The aim is to find the biaxial strain in the (001) plane that gives TiWSi2 (Pmc2_1) a mean nearest-neighbour distance of 2.512 Å, within 0.004 Å. This is worked out with a series of calculations using PET-OMat-S in UPET. Only 0, +1, +2 and +3 % are available as settings for the runs.

At 0 %, the first calculation comes out at 2.489 Å.

The value so far is too low. Since stretching a crystal usually moves its atoms apart, the next setting to try is +1 %, which gives 2.511 Å.

That does it. At +1 %, the result of 2.511 Å meets the target of 2.512 Å, after two runs.